For GaB3PN3 (Pmm2), the aim is a volume per atom of 10.08 Å³, within 0.08 Å³, and the pressure needed for it is sought through calculations with rev-vdW-DF2 in VASP 6.6.1. Runs could be performed at 0, 2, 4 and 8 GPa and at no other settings.

Starting at 0 GPa, the value obtained is 11.79 Å³. Here the value was too high, and pressure lowers the volume per atom. The next setting chosen on that basis was 4 GPa, giving 10.71 Å³. Drawing a straight line through the last two results puts the target near 6.3 GPa, so the next run is at 8 GPa, the closest setting available. It gives 10.13 Å³. That result is within the tolerance, and no further runs were needed.

Listed below, in order of execution, are all the runs discussed so far.

| pressure (GPa) | volume per atom (Å³) |
|---|---|
| 0 | 11.79 |
| 4 | 10.71 |
| 8 | 10.13 |